# Locating the pressure that yields a desired static permittivity for Li2Te (antifluorite)

Using the unnamed code with r2SCAN, we search for the pressure that brings the static permittivity of Li2Te (antifluorite) to 8.14 within 0.07. Calculations are available only at 0, 2, 4 and 6 GPa.

A first calculation at 4 GPa returns 7.03.

The value is too low. To learn which way to move, a second run at 6 GPa is made, giving 6.77.

That step was in the wrong direction. A run on the opposite side, at 2 GPa, yields 7.42.

Right direction, insufficient step: we continue to 0 GPa and obtain 8.09.

The search is complete after four runs, since this value matches the target within the tolerance.